Pressure required for a target lattice parameter b in AlMoB (Cmcm)

At which pressure does AlMoB (Cmcm) have a lattice parameter b of 13.765 Å, within 0.020 Å? This is determined with PBEsol calculations in GPAW 26.7.0. The answer must come from runs at 0, 5, 10 and 15 GPa, since these are the only settings that can be computed.

Starting at 0 GPa gives 13.975 Å. Pressure usually shortens the lattice parameters. As the value is too high, 10 GPa is the next setting to try. It gives 13.755 Å. The target is met within the tolerance, which ends the search.